The task is to find, among 12 crystals that contain magnesium, one whose band gap equals 1.686 eV within 0.100 eV. Each candidate is calculated in turn with CP2K at the PBE+D3(BJ) level. In the following table, the mean nearest-neighbour distance known from earlier calculations is shown for each candidate.

```
candidate,structure,mean nearest-neighbour distance (Å)
NaMgHBr2,P2/m,2.47
MgZnO2,Pmma,2.01
MgZn2CdSe4,Cm,2.50
BaMg2Sb2,P-3m1,3.02
MgGeO3,R-3,1.92
Na4MgTe2Cl2,I4/mmm,2.76
MgZnTe2,P-4m2,2.70
MgZnO2,P3m1,1.99
Mg5TeSe2S2,I-4m2,2.55
Na4MgTe2BrCl,I4mm,2.78
CaMg,CsCl type,3.42
MgSiO3,R3c,1.82
```

The choice is guided by earlier results for crystals that contain magnesium, in which the band gap is mostly smaller where the mean nearest-neighbour distance is larger.

The search is begun with NaMgHBr2, for which 3.760 eV is obtained. As the value lies above the target, CaMg is selected, having a larger mean nearest-neighbour distance of 3.42 Å. It gives 0.000 eV. By a straight line through the last two points, the target lies near a mean nearest-neighbour distance of 2.99 Å. BaMg2Sb2, with 3.02 Å, comes closest and gives 0.942 eV. A straight line through the last two results puts the target at a mean nearest-neighbour distance of about 2.70 Å. Of the candidates left, MgZnTe2 comes nearest, at 2.70 Å. It gives 1.594 eV. The search is ended here, since this crystal is the one sought. It was found after four runs.